# Searching among films with (11-20) faces for a given surface energy

Which of 14 films with (11-20) faces reaches a surface energy of 0.53 J/m², within 0.07 J/m²? To answer this, the surface energy is calculated with PET-OMAD-S in UPET 0.3.1, one candidate after another.

Earlier calculations have already provided the mean nearest-neighbour distance for every candidate, and these values are collected below.

```
candidate         crystal structure    film  mean nearest-neighbour distance (Å)
LaSeF(11-20)               P6_3/mmc   6.3 Å                                2.505
AlAg(11-20)                    R-3m   5.8 Å                                2.660
LuYO3(11-20)                  P-3m1   5.4 Å                                2.153
Mg3HgSeS3(11-20)               P3m1  10.3 Å                                2.434
HgSe(11-20)                wurtzite   8.7 Å                                2.587
Hg5Te3Se2(11-20)                R3m   4.5 Å                                2.651
Al2In(11-20)              CdI2 type   6.0 Å                                2.821
VGaC2(11-20)                 P6_3mc   5.0 Å                                1.864
MgAlGaO4(11-20)                 R3m   7.9 Å                                1.895
Mg3ZnO4(11-20)                 R-3m   7.6 Å                                2.039
Sn5Se4S(11-20)                 R-3m   6.3 Å                                2.737
MgBe2As2(11-20)               P-3m1  11.3 Å                                2.337
YScAlN3(11-20)                 P3m1   6.4 Å                                2.006
Ge2SnPb(11-20)                  R3m   6.7 Å                                2.711
```

For films with (11-20) faces, earlier results indicate that a larger mean nearest-neighbour distance mostly comes with a lower surface energy. This relation is used to direct the search.

The first candidate is Ge2SnPb(11-20), and its surface energy is calculated to be 0.63 J/m².

The result is too high, so a candidate with a larger mean nearest-neighbour distance is needed, and Sn5Se4S(11-20), at 2.737 Å, gives 0.55 J/m².

With this result, the crystal in question is identified as the one that was sought, after two runs in total.